The objective is to find, among 9 crystals that contain tungsten, a crystal whose longitudinal speed of sound is 6.326 km/s within 0.050 km/s. Each candidate is calculated separately with PET-OMAD-S in UPET 0.3.1.

Values of the volume per atom from earlier calculations are available for all candidates and are tabulated below.

```
candidate  structure  volume per atom (Å³)
ZrTaW           Imma                  18.5
Nb2WCN2         P3m1                  10.6
TaWO4           Cmmm                  11.3
TiAlWC        P6_3mc                  13.2
W4Mo3         I4/mmm                  15.5
W2MoS8O         Cmmm                  25.9
NiW2B2          Immm                  10.2
W3Si5Ge           Cm                  13.6
VW2Si3            Cm                  13.8
```

Earlier results for crystals that contain tungsten show that those with a larger volume per atom mostly have a lower longitudinal speed of sound. This guides the choice of the next candidate.

The first candidate is TiAlWC, whose longitudinal speed of sound comes out as 6.154 km/s. The result lies below the target, so Nb2WCN2 is taken next because of its smaller volume per atom of 10.6 Å³. It gives 7.419 km/s. Since the result exceeds the target, the next candidate should have a larger volume per atom. This is TaWO4 (11.3 Å³), which gives 6.462 km/s. The results to date indicate that the sought crystal would have its volume per atom in the range 11.3 Å³ to 13.2 Å³. This follows from the rule that directed the search. Of the candidates still untried, none falls within this range. The best result obtained was 6.462 km/s, for TaWO4.